In this example we had 9 crystals of space group Pmm2 and wanted to find one with a volume per atom of 24.555 Å³, within 0.700 Å³. We calculated the volume per atom with PET-OMAD-S in UPET, one candidate at a time. To guide the search, we used the mean atomic mass, which was already known for all candidates. The table below gives it.

\begin{tabular}{lr}
\hline
candidate & mean atomic mass (u) \\
\hline
Si6GeC5 & 25 \\
YAl3Ga2N6 & 33 \\
GaInBiAs & 117 \\
WMo3N2 & 83 \\
Ga6Sb3AsP2 & 77 \\
GaIn3As3P & 84 \\
AlGaAsN & 46 \\
Cd4TeSe2S & 96 \\
Ga3As2P & 65 \\
\hline
\end{tabular}

Among crystals of space group Pmm2, a higher mean atomic mass had mostly gone together with a larger volume per atom in earlier results. This pattern helped us decide which candidate to try.

We started with AlGaAsN. Its volume per atom was 16.055 Å³.

We were below the target. Following the rule of thumb, we tried Ga6Sb3AsP2, whose mean atomic mass of 77 u is higher. The result was 24.493 Å³.

This crystal met the target of 24.555 Å³ within the tolerance, so we stopped.